Computational screening of crystals of space group P6_3/mmc that contain oxygen by mean nearest-neighbour distance

Among 10 crystals of space group P6_3/mmc that contain oxygen, we search for one with a mean nearest-neighbour distance of 1.9673 Å within 0.0100 Å. Candidates are computed one by one using SevenNet-0 in SevenNet 0.13.0. Each candidate's mean atomic mass, available beforehand, is tabulated below.

\begin{tabular}{lr}
\hline
candidate & mean atomic mass (u) \\
\hline
TiAlO3 & 24.6 \\
Ca3BPO3 & 26.3 \\
Ba3CaNb2O9 & 52.1 \\
AlAgO2 & 41.7 \\
BaO & 76.7 \\
GaAgO2 & 52.4 \\
NaNbO2 & 37.0 \\
AlAuO2 & 64.0 \\
ScInCd2O5 & 51.6 \\
AlCuO2 & 30.6 \\
\hline
\end{tabular}

For crystals of space group P6_3/mmc that contain oxygen, earlier results show that a higher mean atomic mass mostly goes with a larger mean nearest-neighbour distance. This trend guides the choice of the next candidate. We begin with ScInCd2O5, obtaining 2.1741 Å. Next is NaNbO2, whose mean atomic mass of 37.0 u is lower. Its result is 2.2142 Å. For NaNbO2, the value departs from the target despite the guidance from mean atomic mass. Other factors evidently matter, and the search goes on. Since the value is too high, TiAlO3 is tried next, having a lower mean atomic mass of 24.6 u. It yields 1.9649 Å. Matching the target of 1.9673 Å, this crystal is the one sought, found after three runs.